### Choice of strain along [110] under uniaxial stress for a set Poisson's ratio of ZnS (zinc blende)

The question is at which strain along [110] under uniaxial stress the Poisson's ratio of ZnS (zinc blende) reaches 0.3139, within 0.0005. Calculations with PBEsol in Quantum ESPRESSO answer it. Each run must use one of the settings -1, 0, +1 and +2 %.

The search starts at +2 %. The value there is 0.3048. The first setting tried was the outermost one available. The value it produced was too low. Only one direction is left open. The next run uses +1 % and returns 0.3079. A straight line through the last two runs reaches the target at about −0.9 %. The nearest available setting is −1 %. It gives 0.3139. The result matches the target of 0.3139 within the tolerance. The search stops after three runs.